Matching a required density among crystals of space group I-42m

A density of 5.71 g/cm³, within 0.08 g/cm³, is the target for a search among 8 crystals of space group I-42m. The calculations use HSE06 in the unnamed code, one candidate after another.

For each candidate, the mean atomic mass is already available:

| candidate | mean atomic mass (u) |
|---|---|
| Al2CuAgTe4 | 92.0 |
| AlCu2AgTe4 | 96.5 |
| Mn2AlAgO4 | 38.6 |
| CdCu2SiTe4 | 97.2 |
| CdAu2SnTe4 | 141.9 |
| CdAu2SiTe4 | 130.6 |
| Cu2ZnSnSe4 | 78.4 |
| Mg2GaAgTe4 | 92.1 |

For crystals of space group I-42m, earlier results link a higher mean atomic mass to a higher density in most cases. The choice of the next candidate follows this trend. The calculation for Mg2GaAgTe4 comes first and yields 4.73 g/cm³. This is too low, so the next candidate has a higher mean atomic mass: CdAu2SnTe4, at 141.9 u. It gives 7.09 g/cm³. To lower the result, a crystal with a lower mean atomic mass is taken: AlCu2AgTe4 (96.5 u). Its result is 5.76 g/cm³. This crystal meets the target of 5.71 g/cm³ within the tolerance and is the one that was looked for.